Task: find the biaxial strain in the (0001) plane that gives GaInO3 (R3c) a minimum direct gap of 2.326 eV, within 0.010 eV. The answer comes from r2SCAN calculations done in the unnamed code. Only -0.8, 0, +0.8 and +1.6 % are possible as settings for the runs.

Starting at 0 %, the calculation gives 2.507 eV.

That is too high. One run does not show which way to go, so a second run is made at +1.6 %. It gives 2.323 eV.

This is within the tolerance. The search is complete.